Which of the crystals that contain tin has the required volume per atom

This search covers 12 crystals that contain tin. The goal is a volume per atom of 37.1 Å³ within 0.7 Å³, and candidates are calculated one after another using r2SCAN in GPAW.

For each candidate the mean atomic mass is known in advance. The values are as follows.

| candidate | mean atomic mass (u) |
|---|---|
| BaSrZrSnO6 (F-43m) | 53.1 |
| GeSn2Te3 (P-3m1) | 115.5 |
| HfTiSn2O8 (Imm2) | 49.3 |
| Ta4SnPbC4 (P3m1) | 109.8 |
| GeSnPbC (Pmm2) | 102.6 |
| Ge2Sn5C3 (P3m1) | 77.5 |
| TiTaSn2O6 (Pmm2) | 56.2 |
| LiSnO3 (P4mm) | 34.7 |
| Ge6SnPb (P3m1) | 95.2 |
| ZnSn2Pb3S6 (P4mm) | 93.1 |
| Sr2HfSnO6 (Fm-3m) | 56.8 |
| GeSn3Pb4 (P-43m) | 157.2 |

Among crystals that contain tin, a higher mean atomic mass has mostly gone with a larger volume per atom in earlier results, and this guides which candidate to try next.

1. We start with LiSnO3. It gives 13.2 Å³.
2. Too low. We move to a crystal with a higher mean atomic mass, namely GeSn3Pb4 (157.2 u), which gives 36.6 Å³.

This is close enough to the target, and the search among the candidates ends here after two runs.